In this section I look among 12 crystals that contain yttrium for one whose maximum zone-centre phonon frequency without LO shift is 600.3 cm⁻¹, to within 20.0 cm⁻¹. Each candidate was calculated in turn with PET-OMAD-S, using UPET 0.3.1. Earlier calculations provide the volume per atom of every candidate, and I collect them here.

```
candidate         volume per atom (Å³)
YScB2N4 (P4/mmm)                 10.77
YSb (rock salt)                  28.58
YScIn2N4 (R-3m)                  12.61
YSc3InN5 (Imm2)                  12.07
YScAl4N6 (Cm)                    11.94
YSc2In3N6 (P3m1)                 12.36
Y2Sc4AlN7 (Imm2)                 11.75
YTl (CsCl type)                  26.02
YSc2Ga2N5 (R3m)                  11.04
LuYMg6 (P4/mmm)                  24.33
YGaInN3 (Imm2)                   12.19
LiYAuP2 (Pmmm)                   16.64
```

In earlier results for crystals that contain yttrium, the volume per atom and the maximum zone-centre phonon frequency without LO shift have mostly moved in opposite directions, a larger volume per atom going with a lower maximum zone-centre phonon frequency without LO shift. I follow this trend in picking the next candidate. The first candidate is YSc2Ga2N5, with a maximum zone-centre phonon frequency without LO shift of 666.0 cm⁻¹. This is too high, so I turned to a crystal with a larger volume per atom: YScIn2N4, whose volume per atom is 12.61 Å³. It gives 571.2 cm⁻¹. The straight line through the previous two points meets the target at a volume per atom near 12.13 Å³. I chose YGaInN3, at 12.19 Å³, as the nearest remaining candidate and found 563.2 cm⁻¹. Contrary to expectation, YGaInN3 moves the result away from the target. The volume per atom is thus only a partial guide, but I keep to the search. Since the value falls short of the target, the next candidate should have a smaller volume per atom. I chose YScAl4N6 (11.94 Å³) and obtained 751.7 cm⁻¹. Too high. The next choice is therefore YSc3InN5, with a larger volume per atom of 12.07 Å³. Its result is 614.0 cm⁻¹. That matches the target of 600.3 cm⁻¹, and the search among the crystals is complete.